# Searching crystals that contain nitrogen for a crystal with a given band gap

This report follows a search among 12 crystals that contain nitrogen. The target is a band gap of 1.236 eV within 0.100 eV, and we calculate each candidate with G0W0@PBE in VASP. All structures have already been relaxed with PBE, and we use them as they are. The table below lists the mean atomic mass of each candidate, which is already known.

```
candidate   structure  mean atomic mass (u)
Ga3AlN4            Pm                  36.5
ZnSiN2           R-3m                  30.4
RbMgScN2        P-4m2                  36.5
Sc2AlIn3N6         P1                  45.4
BNO2             Pmm2                  14.2
ScB5N6           P3m1                  15.3
Sc2AlInN4        Cmmm                  36.0
GeSnN2           Ima2                  54.8
YAl4BN6          P3m1                  24.3
GaN         NiAs type                  41.9
GaInN2         Pmn2_1                  53.1
InBN2            R-3m                  38.4
```

The search relies on earlier results for crystals that contain nitrogen, in which a higher mean atomic mass mostly comes with a smaller band gap.

First we calculate ZnSiN2 and obtain 3.201 eV. The result is too high, so we move to a crystal with a higher mean atomic mass: GeSnN2, with 54.8 u. It gives 1.192 eV. This crystal is the one the search looks for, so it ends here.